### Selecting from crystals of space group Pmm2 by mean nearest-neighbour distance

We search 13 crystals of space group Pmm2 for a mean nearest-neighbour distance of 1.93 Å, within 0.04 Å, with one CHGNet 0.3.0 calculation in the chgnet package per candidate.

The known mean atomic mass of the candidates is as follows:

| candidate | mean atomic mass (u) |
|---|---|
| ZrHfTi2Se8 | 83.10 |
| NbMoC2 | 53.22 |
| Zr2HfSiO8 | 43.08 |
| NiPdPtRu3 | 110.57 |
| MnFe6Co | 56.12 |
| VSn11O24 | 48.35 |
| AlGa3P4 | 45.01 |
| HfV3O8 | 38.28 |
| TaNb7N8 | 58.96 |
| SnPbTe2 | 145.28 |
| Zr3HfO8 | 48.35 |
| InAg6Sn | 110.09 |
| Li2TaNbO6 | 38.37 |

For crystals of space group Pmm2, earlier results indicate that the mean nearest-neighbour distance is mostly larger where the mean atomic mass is higher. This guides the choice.

For the first candidate, VSn11O24, the mean nearest-neighbour distance is 2.02 Å.

Being too high, the result calls for a lower mean atomic mass. Li2TaNbO6, with 38.37 u, gives 1.95 Å.

This is the crystal sought, and the search ends.